The 13 candidates are crystals of space group P3m1, and the aim is a density of states near the Fermi level of 0.15 states/eV per atom within 0.02 states/eV per atom. Calculations use PBE in CP2K, one candidate per run.

Values of volume per atom from earlier calculations are given for each candidate in the table below.

```
candidate   volume per atom (Å³)
AlGa3As2N2                17.378
Ga4As3N                   20.850
Sr2In2SnPb                34.524
CoNiRuSi6                 13.775
CoNiRuGe6                 16.374
Ge3C                      17.835
AlGa3PN3                  13.626
RuWN2                     11.529
Al6CoNiRu                 15.774
VMoN2                      9.407
CoSnN2                    13.476
WMoN2                     11.862
NiRhRu2                   13.340
```

Earlier results for crystals of space group P3m1 show that those with a larger volume per atom mostly have a lower density of states near the Fermi level. This was used to guide the choice. The search starts with Ga4As3N, for which a density of states near the Fermi level of 0.09 states/eV per atom is obtained. To bring the result up, Ge3C is calculated next, with a smaller volume per atom of 17.835 Å³. It gives 0.09 states/eV per atom. Too low. Next comes CoNiRuGe6, whose volume per atom is smaller (16.374 Å³). Result: 0.49 states/eV per atom. Above target, so the next candidate has a larger volume per atom: AlGa3As2N2 at 17.378 Å³, giving 0.15 states/eV per atom. The target of 0.15 states/eV per atom is met by this crystal. The search is complete after four runs.